Among 13 crystals of space group R3m, one with a maximum zone-centre phonon frequency without LO shift of 258 cm⁻¹ (tolerance 20 cm⁻¹) is sought. Each candidate is calculated in turn at the SevenNet-l3i5 level in SevenNet. Values of bulk modulus for each candidate, from earlier calculations, are listed below.

```
candidate    bulk modulus (GPa)
CoPtSeO                   87.77
SiGe4Sn5                  47.81
Zn5Hg2SeS6                60.24
AlGa2In2As5               55.00
Zr7NbC4                  119.97
AlInBiAs                  40.67
Al2CO                    148.42
Ga5AsP4                   69.07
Zr4SeS7                   38.52
Hf2TiNb2C5               259.47
Cs2HfI3Br3                 7.48
AlGaIn2Sb4                35.42
In4SbAs2P                 43.92
```

In earlier results for crystals of space group R3m, bulk modulus and maximum zone-centre phonon frequency without LO shift mostly increase together. Candidates are chosen accordingly.

1. First run: Hf2TiNb2C5, with a maximum zone-centre phonon frequency without LO shift of 656 cm⁻¹.
2. Above target. Next is CoPtSeO, with a lower bulk modulus (87.77 GPa). Result: 613 cm⁻¹.
3. The result exceeds the target. The next candidate has a lower bulk modulus: AlGaIn2Sb4 (35.42 GPa), which gives 255 cm⁻¹.

With this result the target of 258 cm⁻¹ is met. This is the crystal sought.